To find the pressure at which Zr2Ti3N5 (R-3m) had a mean nearest-neighbour distance of 2.162 Å, within 0.001 Å, a series of PET-OMat-S calculations was run in UPET 0.3.1. Only the settings 0, 1.5, 3, 4.5 and 6 GPa were available for the runs.

At 0 GPa, the first run gave 2.180 Å. At this stage the result was too high. It is known that pressure usually brings the atoms closer together, so the search moved to 1.5 GPa. There the value was 2.175 Å. Drawing a straight line through the last two results placed the target near 5.4 GPa. The closest setting available was 6 GPa, and it gave 2.162 Å. This met the target within the tolerance, which concluded the search.